Which of 10 crystals that contain aluminium has a band gap of 1.744 eV, within 0.070 eV? Candidates are calculated one by one with r2SCAN in GPAW 26.7.0. Structures come from an earlier relaxation with PBEsol. Candidates with their known mean atomic mass:

```
candidate      structure  mean atomic mass (u)
AlInBiAs            Pmm2                106.43
AlGa2Sb3As4P2         Cm                 74.45
Nb3Al              Fm-3m                 76.43
Al5GaPN5              Cm                 25.47
Al3GaSb2As2         Pmm2                 68.00
AlGaIn2Sb4            Cm                101.67
Al3BiO6               Cm                 38.59
AlGa5Sb3As3           R3                 80.47
Sc2AlN3               R3                 26.49
AlIn3Au2            Cmmm                127.56
```

Among crystals that contain aluminium, those with a higher mean atomic mass mostly have a smaller band gap, according to earlier results. The choice follows that.

First up: AlInBiAs. Result: 0.000 eV.

The last result is below the target, so the search moves to a lower mean atomic mass. Sc2AlN3, with 26.49 u, gives 1.777 eV.

That matches 1.744 eV within the tolerance, so this is the crystal.